The question considered here is which share of Ag replaced by Na brings the transverse speed of sound of AgBr (rock salt) to 2.0 km/s, to within 0.1 km/s. It is answered by calculations in VASP with PBEsol. Runs were possible at 0, 50, 75 and 100 % only, and the discussion below is confined to these settings.

The first calculation, at 75 %, gives 1.7 km/s.

The value lies below the target. To establish the direction of the dependence, the calculation is repeated at 100 %, where the result is 2.0 km/s. The deviation from the target is within the tolerance. The search is accordingly complete after two runs.